We search 9 palladium-doped crystals for a crystal whose change in volume per atom is -0.49 % to within 0.05 %. Each candidate is calculated separately with PET-MAD-S 1.6, using UPET.

The table below gives the distance to the site's neighbours for each candidate, taken from earlier calculations.

```
candidate,crystal structure,defect,mean distance to neighbours (Å)
ZrCdCu2,Heusler,"Pd-doped, cell of 32 atoms",2.797
RuO2,P4_2/mnm,"Pd-doped, cell of 24 atoms",2.047
AgAu7,Fm-3m,"Pd-doped, cell of 32 atoms",2.905
TaCo2Ir,P4/mmm,"Pd-doped, cell of 32 atoms",2.642
ZrO2,P4_2/nmc,"Pd-doped, cell of 48 atoms",2.015
YIr2,cubic Laves,"Pd-doped, cell of 24 atoms",2.696
Mo,bcc,"Pd-doped, cell of 32 atoms",2.780
Al3Ag,Cmmm,"Pd-doped, cell of 32 atoms",2.788
Cu3Ag3Sn2,Pmm2,"Pd-doped, −0.75% biaxial strain in the (100) plane, cell of 32 atoms",2.804
```

For palladium-doped crystals, earlier results suggest that the change in volume per atom is mostly smaller where the distance to the site's neighbours is larger. We use this as a guide.

Pd-doped ZrO2 is the first candidate. Its result is 0.27 %. Because the last result is too high, the next choice is Pd-doped TaCo2Ir, a crystal with a larger distance to the site's neighbours (2.642 Å). It gives -0.02 %. This is too high, so we move to a crystal with a larger distance to the site's neighbours: Pd-doped AgAu7, with 2.905 Å. It gives -0.52 %. This matches the target of -0.49 % within the tolerance, so this crystal is the one we were looking for, found after three runs.